## Finding the biaxial strain in the (110) plane at which Co3NiSi8 (Pm-3m) reaches a set mean nearest-neighbour distance

Aim of these runs: find the biaxial strain in the (110) plane at which the mean nearest-neighbour distance of Co3NiSi8 (Pm-3m) comes to 2.2689 Å within 0.0040 Å. Method: PBE, program: VASP. My calculations are restricted to -4.5, -3, -1.5 and 0 %, so the answer has to come from those runs.

Starting point: 0 %, giving 2.3209 Å. Stretching a crystal usually moves its atoms apart. With the current value too high, that points me to −3 %, and the run there gives 2.2716 Å. Close enough to 2.2689 Å. I stop the search after two runs.